**Searching sheets that contain zirconium for a chosen ionisation energy**

The task is to find which of 13 sheets that contain zirconium comes to an ionisation energy of 9.2 eV, allowing 0.1 eV. The candidates are calculated with r2SCAN in VASP 6.6.1, one at a time. A separate method, PBEsol, was used to relax the crystal structures before these calculations were made. The following table shows the band gap of the candidates, which is known from earlier calculations.

| candidate | band gap (eV) |
|---|---|
| ZrMo2O8 | 3.710 |
| Zr2Hf4Se7S5 | 0.986 |
| Zr8TeSe3S12 | 0.772 |
| ZrTiSnS6 | 1.028 |
| Zr3Se2S4 | 0.946 |
| ZrSnO4 | 3.279 |
| Zr2Se3S | 1.171 |
| Zr3Cl4F2 | 1.350 |
| ZrPtSe4 | 0.313 |
| ZrSnS4 | 0.607 |
| Zr2TeSeS2 | 0.474 |
| ZrHf2Se2S4 | 1.089 |
| ZrS3 | 1.442 |

Among sheets that contain zirconium, a larger band gap has mostly been found together with a higher ionisation energy in earlier results, so this helped decide which candidate to try next.

For the first candidate, ZrS3, the calculated ionisation energy is 6.2 eV. The result lies below the target, so ZrMo2O8 is tried next, as its band gap is larger (3.710 eV). It gives 9.2 eV. This result is close enough to the target of 9.2 eV, so the search ends with this crystal after two runs.